Among 16 crystals of three elements, the one with a longitudinal speed of sound of 6.9 km/s, within 0.2 km/s, was sought. The longitudinal speed of sound was calculated for one candidate at a time with revPBE+D3(BJ) in CP2K 2026.2. For each candidate, the mean nearest-neighbour distance is known from previous calculations and is shown in the table below.

| candidate | structure | mean nearest-neighbour distance (Å) |
|---|---|---|
| Cd2TeSe | P-4m2 | 2.70 |
| AlBSb2 | P-4m2 | 2.40 |
| AgTeSe2 | I4/mmm | 2.82 |
| AlIn2Sb3 | P3m1 | 2.73 |
| CsPbBr3 | cubic perovskite | 3.23 |
| Cd4Te3Se | P-43m | 2.72 |
| AlInO3 | R32 | 1.98 |
| ZnSnP2 | I-42d | 2.39 |
| B3SbAs2 | Imm2 | 2.08 |
| Cd4TeSe3 | P-43m | 2.67 |
| Cd5TeSe4 | I-4m2 | 2.67 |
| Zn2SeS | P-4m2 | 2.36 |
| AlIn2As3 | P3m1 | 2.53 |
| Cd2SeS | P-4m2 | 2.57 |
| ZnGeP2 | I-42d | 2.32 |
| B3SbP2 | Imm2 | 1.97 |

The selection was guided by earlier results for crystals of three elements, in which a larger mean nearest-neighbour distance is mostly accompanied by a lower longitudinal speed of sound.

A value of 3.8 km/s was obtained for the first candidate, AlIn2Sb3.

Too low a result led to the choice of a crystal with a smaller mean nearest-neighbour distance, namely B3SbAs2 (2.08 Å), which yielded 7.0 km/s.

The search was accordingly concluded, this crystal being the one that was looked for.